Which of the films with (110) faces has the electron affinity we are after?

We have 9 films with (110) faces and want one whose electron affinity is 1.25 eV, give or take 0.10 eV. The electron affinity is calculated with PySCF 2.15.1 at the PBEsol level, one crystal at a time. From earlier calculations we already know the band gap of each candidate:

```
candidate       crystal structure                     film  band gap (eV)
AlSb(110)                       –  13 Å, Sb at the surface           0.52
CsBr(110)               CsCl type                   18.0 Å           3.93
SrO(110)                rock salt                    9.1 Å           1.74
Al3Sb2P(110)               Cmc2_1                   12.5 Å           1.18
PbCl2(110)               fluorite                    9.8 Å           3.34
BaTe(110)               rock salt                   14.8 Å           1.24
Ge2Sb2Te5(110)                P-1                   10.1 Å           0.19
AlN(110)              zinc blende                    7.7 Å           2.32
Eu2TeSe(110)               P4/mmm                    6.2 Å           0.18
```

A helpful pattern from earlier results on films with (110) faces is that a larger band gap usually comes with a smaller electron affinity. We follow it when choosing.

First, BaTe(110): the calculation gives 2.19 eV.

Since the value is too high, we look for a larger band gap. AlN(110) has 2.32 eV, and its result is 3.17 eV.

For AlN(110), the result moved away from the target, not towards it. The band gap clearly does not tell the whole story, so the search goes on. We are above the target, so we go to CsBr(110), whose band gap is larger at 3.93 eV. This gives 1.32 eV.

This is close enough, so this crystal is our answer after three runs.